## Crystals of space group P2/c that contain oxygen: screening by band gap

8 crystals of space group P2/c that contain oxygen. Looking for a band gap of 2.271 eV (within 0.070 eV). One calculation per candidate, PBE in CP2K 2026.2. Geometry came from an earlier relaxation with PBEsol, not with the method used here. Known mean atomic mass for each candidate:

| candidate | mean atomic mass (u) |
|---|---|
| ZnWO4 | 52.20 |
| HfGeO4 | 52.52 |
| LuTaO4 | 69.99 |
| MnWO4 | 50.46 |
| HfSiO4 | 45.10 |
| ZrTiO4 | 33.85 |
| Na3SbO4 | 31.84 |
| HfSnO4 | 60.20 |

Earlier results on crystals of space group P2/c that contain oxygen: mean atomic mass and band gap mostly rise together. A higher mean atomic mass usually means a larger band gap. This guides which candidate to try.

1. Run 1 is HfGeO4. Its band gap comes out at 3.538 eV.
2. The value is too high. With a lower mean atomic mass of 33.85 u, ZrTiO4 is next and gives 2.784 eV.
3. Over target, so lower mean atomic mass next. Candidate Na3SbO4, mean atomic mass 31.84 u. Result: 2.305 eV.

This is the crystal we were looking for. The search ends.